This report covers a search among 9 crystals of space group P2/m that contain platinum for a net spin moment per atom of 0.75 μB within 0.02 μB. Each candidate is calculated separately with r2SCAN in VASP 6.6.1. The geometries were taken from a previous relaxation with PBEsol. For each candidate, the density of states near the Fermi level from earlier calculations is as follows.

| candidate | DOS within 0.2 eV of the Fermi level (states/eV per atom) |
|---|---|
| Co4PdPt2Rh | 0.8 |
| Co4PdPt2Ir | 0.8 |
| FeNiPtIr | 0.7 |
| Co2PtRh | 0.8 |
| FeCoNiPt | 0.6 |
| FeNiPt2 | 0.7 |
| Fe5Ni3Pt2 | 0.6 |
| CoNi2Pt | 0.9 |
| CoPd2Pt | 1.0 |

In earlier results for crystals of space group P2/m that contain platinum, densities of states near the Fermi level and net spin moments per atom mostly moved in opposite directions: a higher density of states near the Fermi level, a smaller net spin moment per atom. This trend guides the selection here.

1. First candidate: Co2PtRh. Calculated net spin moment per atom: 1.24 μB.
2. Since the result is above target, CoPd2Pt is chosen for its higher density of states near the Fermi level of 1.0 states/eV per atom. It gives 0.75 μB.

That matches the target of 0.75 μB, so this crystal is the one sought. The search is complete after two runs.